# Which of the films with (10-10) faces that contain nitrogen reaches the wanted minimum direct gap?

Which of 10 films with (10-10) faces that contain nitrogen has a minimum direct gap of 0.276 eV, within 0.060 eV? We calculate the minimum direct gap one candidate at a time with PBEsol in VASP 6.6.1. The table shows the mean nearest-neighbour distance of every candidate, taken from earlier calculations.

| candidate | crystal structure | film | mean nearest-neighbour distance (Å) |
|---|---|---|---|
| ScAl3In2N6(10-10) | P31m | 4.9 Å | 1.8937 |
| Sc5AlN6(10-10) | P31m | 5.4 Å | 2.0123 |
| ScGaN2(10-10) | R-3m | 5.4 Å | 1.9260 |
| Al2Ga3SbAs3N3(10-10) | P31m | 10.3 Å | 2.0888 |
| AlGa5N6(10-10) | P31m | 4.8 Å | 1.8595 |
| InN(10-10) | wurtzite | 6.1 Å | 2.0691 |
| AlGa2N3(10-10) | – | 8 Å, Al at the surface | 1.8513 |
| BN(10-10) | wurtzite | 8.8 Å | 1.4970 |
| Ti2InN3(10-10) | P-3m1 | 5.3 Å | 1.8782 |
| Ga2InN3(10-10) | – | 8 Å, In at the surface | 1.9421 |

The search relies on earlier results for films with (10-10) faces that contain nitrogen, in which a larger mean nearest-neighbour distance mostly comes with a smaller minimum direct gap.

1. The first candidate is BN(10-10), and its minimum direct gap comes out at 4.597 eV.
2. The result is too high, so we move to a crystal with a larger mean nearest-neighbour distance: InN(10-10), with 2.0691 Å. It gives 0.622 eV.
3. The last value lies above the target, so the next candidate needs a larger mean nearest-neighbour distance. We choose Al2Ga3SbAs3N3(10-10) (2.0888 Å), which gives 0.249 eV.

This is the crystal in question, and the search ends after three runs.